This section looks among 11 crystals of space group Cmme that contain molybdenum for one whose density lies within 0.3 g/cm³ of 15.0 g/cm³. Each candidate was calculated in turn with PBEsol in VASP 6.6.1. For all candidates the mean atomic mass is known beforehand, as shown here.

| candidate | mean atomic mass (u) |
|---|---|
| NbMoSi4 | 50 |
| ZrMoSi4 | 50 |
| WMoSi4 | 65 |
| HfMoSi4 | 64 |
| TaWMo4 | 125 |
| AgMo | 102 |
| TiMo | 72 |
| NbMo | 94 |
| FeMo | 76 |
| WMo | 140 |
| CrMo | 74 |

Among crystals of space group Cmme that contain molybdenum, a higher mean atomic mass has mostly gone with a higher density in earlier results. This guided the choice of candidates. A first calculation for NbMoSi4 gave 6.0 g/cm³. As the result was below the target, the next candidate needed a higher mean atomic mass. WMo, with 140 u, gave 14.9 g/cm³. This crystal is the one that was sought, and the search ended after two runs.